Among 8 crystals that contain indium, which one reaches a band gap of 0.39 eV, within 0.08 eV? Candidates are calculated one by one with LDA in VASP.

Here is the volume per atom for each candidate, taken from earlier calculations:

```
candidate          volume per atom (Å³)
GaInBN3 (P3m1)                   10.530
ScInCu2O4 (P2/m)                 12.798
GaIn3As4 (R3m)                   26.147
Al2GaInN4 (P-42m)                11.575
InN (wurtzite)                   15.107
In3BN4 (P3m1)                    12.825
Sc2AlIn3N6 (C2/m)                11.170
InNi6Sn (P-6m2)                  12.083
```

To pick the next candidate, it helps that earlier results for crystals that contain indium show the band gap mostly falling as the volume per atom rises: a larger volume per atom tends to mean a smaller band gap.

The first candidate is InN, and its band gap comes out as 0.00 eV. With the last result too low, ScInCu2O4 follows (volume per atom 12.798 Å³, which is smaller), and it gives 1.54 eV. Based on a straight line through the previous two results, a volume per atom of about 14.522 Å³ should do it. That makes In3BN4 (12.825 Å³) the best choice left, and it gives 0.27 eV. Unfortunately the search came up empty. What I have so far, combined with the rule used to pick candidates, says the wanted volume per atom lies between 12.798 Å³ and 12.825 Å³. None of the untried candidates falls in that range. Closest was In3BN4, at 0.27 eV.